### A search over the biaxial strain in the (0001) plane for a target in-plane stress in HfCo6Ge6 (P6/mmm)

The aim is an in-plane stress of 3.3 GPa for HfCo6Ge6 (P6/mmm), within 0.8 GPa, by changing the biaxial strain in the (0001) plane. Each setting was calculated with PET-OMat-S, using UPET. Keep in mind that we can only run the calculations at -2.4, -1.2, +1.2 and +2.4 %, so the answer has to be one of those settings.

I started at -2.4 %, which gives -9.6 GPa. The current result is too low, and more stretching needs more tensile stress. Putting those two together, the next setting to try was -1.2 %. It gave -4.4 GPa.

A linear estimate from the last two runs suggests +0.6 %. I ran the nearest available setting, +1.2 %, and got 3.8 GPa. This is close enough to the target of 3.3 GPa, and the search ends after three runs.